This example shows how to search for the biaxial strain in the (0001) plane that brings the band gap of BN (P6_3/mmc) to 4.071 eV, within 0.006 eV. Each run is an r2SCAN calculation in GPAW 26.7.0. A separate method, r2SCAN+rVV10, was used to relax the crystal structures before these calculations were run. Each calculation has to use one of the settings listed here: -0.5, 0, +0.5 and +1 %.

At 0 %, the first run comes out at 4.113 eV.

This is above the target. To see which way to move, we need a second run, so we try +1 % and get 4.030 eV.

A straight line through the last two runs reaches the target at about +0.51 %. The nearest setting available is +0.5 %, which gives 4.071 eV.

This is near enough to 4.071 eV, so we stop after three runs.